## Tuning the mean nearest-neighbour distance of MgZnO2 (R-3m) by strain along [0001] under uniaxial stress

Here we look for the strain along [0001] under uniaxial stress at which the mean nearest-neighbour distance of MgZnO2 (R-3m) equals 2.088 Å, within 0.001 Å, based on PBEsol+D3(BJ) calculations in SIESTA. Runs are available only at the following settings: -3, -2, -1 and 0 %.

A first run at -1 % yields 2.093 Å.

The value so far is too high. Since stretching a crystal usually moves its atoms apart, the next setting to try is -3 %, and it gives 2.088 Å. That is within the tolerance of the target, so the search ends after two runs in total.